**Finding the pressure that gives SrLi2SiO4 (P3_121) a chosen minimum direct gap**

For SrLi2SiO4 (P3_121), the minimum direct gap should reach 5.32 eV, give or take 0.02 eV. The setting varied is the pressure, and each run uses PBEsol in Quantum ESPRESSO. Runs are available only at the following settings: 0, 5, 10 and 15 GPa.

The first run, at 0 GPa, gives 4.94 eV. The search started at one end of the range of settings. That first value was too low, so the search has to head the other way. Trying 5 GPa gives 5.15 eV. Drawing a straight line through the last two results puts the target near 9.0 GPa. The closest setting on offer is 10 GPa, and it gives 5.31 eV. That is within the tolerance of the target, so the search ends after three runs in total.